Among 12 crystals that contain germanium, the aim is a transverse speed of sound of 4.551 km/s (tolerance 0.060 km/s). Candidates are calculated one by one using SevenNet-l3i5 in SevenNet. For each candidate, the volume per atom is known from earlier calculations and is listed below.

| candidate | volume per atom (Å³) |
|---|---|
| MgZnGeO4 (Imma) | 10.604 |
| MgGeO3 (Pnma) | 9.550 |
| Si3Ge7 (Imm2) | 22.601 |
| Si4Ge3C (P-43m) | 18.729 |
| Ge2SnO6 (C2) | 15.563 |
| NbW3Si6Ge2 (C2/m) | 14.432 |
| Sc2CoGeN4 (P-6m2) | 12.102 |
| TiCo6SiGe5 (P6mm) | 12.798 |
| Na4SiGeSO5 (Cm) | 15.757 |
| Si2GeSnO8 (C2) | 16.275 |
| MgIn2GeO6 (R3) | 11.510 |
| HfSiGeSnO8 (Imm2) | 10.719 |

For crystals that contain germanium, a lower transverse speed of sound has mostly been found together with a larger volume per atom, and the selection relies on this.

1. First, Si4Ge3C is calculated, yielding 3.130 km/s.
2. Since the value lies below the target, we choose HfSiGeSnO8, a crystal with a smaller volume per atom (10.719 Å³). It returns 4.074 km/s.
3. Too low: the next candidate needs a smaller volume per atom. MgGeO3, at 9.550 Å³, yields 4.580 km/s.

The search ends with MgGeO3, whose result of 4.580 km/s matches 4.551 km/s after three runs.